I looked for the biaxial strain in its plane at which the minimum direct gap of W2Te3S (single layer) reaches 1.29 eV, within 0.01 eV, by calculating it with PW91 in FLEUR. Before these calculations, I relaxed all structures with PBEsol. Only -1.5, 0, +1.5 and +3 % can be used as settings.

The first run, at 0 %, gives 1.26 eV. The result falls short of the target, but from one run I cannot tell whether to increase or decrease the setting. A second run at −1.5 % gives 1.31 eV. Since the target of 1.29 eV lies between the results of the adjacent settings −1.5 % and 0 %, and neither is within the tolerance, the search stops here without a match. I take −1.5 % as the closest setting (1.31 eV). A linear estimate puts the target at about −0.9 %.